### Value of share of Ti replaced by V giving a required lattice parameter a for TiSi2 (Fddd)

Runs with r2SCAN in VASP 6.6.1 determine at which share of Ti replaced by V the lattice parameter a of TiSi2 (Fddd) comes to 4.732 Å, within 0.003 Å. Calculations can be run at 0, 8.33, 12.5 and 25 % only.

The search starts at 8.33 %, with a result of 4.767 Å. Too high, with no direction known from one run. A second run at 12.5 % yields 4.754 Å. A linear estimate through the last two results gives about 19.6 %. Nearest available is 25 %: 4.730 Å. This is within the tolerance. The search is complete after three runs.